Searching crystals of space group I-4m2 for a chosen elastic constant C11

Here we look for a crystal with an elastic constant C11 of 123 GPa, within 10 GPa, among 14 crystals of space group I-4m2. One candidate at a time is calculated with PBEsol using Quantum ESPRESSO.

From earlier calculations we already know the mean nearest-neighbour distance of each candidate. The table lists them.

| candidate | mean nearest-neighbour distance (Å) |
|---|---|
| GaB2PN2 | 1.77 |
| HfBN2Cl | 1.79 |
| AlB2AsP2 | 2.08 |
| AlB2P3 | 2.05 |
| ZrSi2SnO8 | 1.71 |
| MgHg2Te3 | 2.81 |
| AlB2As3 | 2.16 |
| ZrHfS4 | 2.51 |
| Ga2InSbAs2 | 2.54 |
| Al2GaSbP2 | 2.43 |
| Al2InAs2N | 2.25 |
| GaB2P3 | 2.05 |
| AlB2N3 | 1.65 |
| HfNiRuSi2 | 2.42 |

Since earlier results for crystals of space group I-4m2 show that a larger mean nearest-neighbour distance mostly comes with a lower elastic constant C11, the mean nearest-neighbour distance gives us a hint about where to look. Starting with GaB2PN2, the calculation yields 447 GPa. Because the result is too high, we choose ZrHfS4, whose mean nearest-neighbour distance of 2.51 Å is larger. Its result is 223 GPa. The value lies above the target. A crystal with a larger mean nearest-neighbour distance is therefore next: MgHg2Te3, whose mean nearest-neighbour distance is 2.81 Å. It gives 62 GPa. This is too low, so a crystal with a smaller mean nearest-neighbour distance is taken next: Ga2InSbAs2, with 2.54 Å. It gives 106 GPa. So far the search has not found a match. From the results and the rule that guided the search, the crystal we want should have a mean nearest-neighbour distance between 2.51 Å and 2.54 Å, yet none of the remaining candidates falls in that range. The closest result came from Ga2InSbAs2, with 106 GPa.